We looked for the pressure that brings the density of states near the Fermi level of KGeAsCl2 (P-6m2) to 1.096 states/eV per atom (tolerance 0.006 states/eV per atom), calculating with PBE in CP2K. Calculations can only be run at the following settings: 0, 1.5, 3 and 4.5 GPa.

The first run, at 0 GPa, gives 1.175 states/eV per atom. Starting from an extreme setting gave a value above the target. That leaves only the settings on one side, and 3 GPa comes next, at 1.096 states/eV per atom. That is within the tolerance of the target, so the search stops here.